**Tuning the mean nearest-neighbour distance of MnS (R-3m) through the biaxial strain in the (0001) plane**

To find the biaxial strain in the (0001) plane at which MnS (R-3m) attains a mean nearest-neighbour distance of 2.544 Å, within 0.001 Å, we performed a series of PBE calculations with GPAW 26.7.0. Since runs are possible only at -2.25, -1.5, -0.75 and 0 %, the answer is restricted to these values.

Starting at 0 %, we obtain 2.566 Å. It is known that stretching a crystal usually moves its atoms apart. As the current result was too high, this pointed to -0.75 % as the next setting, and the run there gave 2.558 Å. Drawing a straight line through the last two points suggests that the target is reached at roughly -2.06 %. At the nearest available setting, -2.25 %, the calculation yields 2.544 Å. This value lies within the tolerance, so the search was complete after three runs.